The biaxial strain in the (001) plane is sought at which the density of Hg7Te5SeS (Cm) comes to 8.166 g/cm³, within 0.009 g/cm³. The density is calculated with Stillinger-Weber in LAMMPS 22 Jul 2025. Runs can be made only at -0.75, 0, +0.75 and +1.5 %.

First run, at 0 %: 8.111 g/cm³. It is known that stretching a crystal usually lowers its density. With the value too low, the search moves to -0.75 %, which gives 8.172 g/cm³. The result lies within the tolerance around the target 8.166 g/cm³. The search stops after two runs.